## Selecting from crystals that contain boron by bulk modulus

We seek, among 9 crystals that contain boron, a crystal whose bulk modulus is 14.10 GPa to within 3.00 GPa. Each candidate is calculated in turn using SevenNet-0+D3(BJ) in SevenNet 0.13.0.

For each candidate, the formation energy from earlier calculations is:

```
candidate            formation energy (eV/atom)
RbBF4 (Cmcm)                              −3.01
GaBP2O8 (P-4)                             −2.24
Ga2BP3 (Pm)                               −0.27
CuBSeS (I2_12_12_1)                       −0.30
LiBS2 (I-42d)                             −0.93
AlGa3B2P6 (Pm)                            −0.28
MgB2F8 (P-3m1)                            −3.03
AlGaBP3 (Pm)                              −0.30
BSbO4 (I-4)                               −1.68
```

The choice is guided by a trend seen in earlier results for crystals that contain boron: a higher formation energy mostly comes with a higher bulk modulus.

The first run concerns AlGa3B2P6 and gives 94.43 GPa. This result is too high. A crystal with a lower formation energy is tried next. That is RbBF4, with a formation energy of −3.01 eV/atom. It gives 15.46 GPa. The condition is satisfied, and the search is complete after two runs.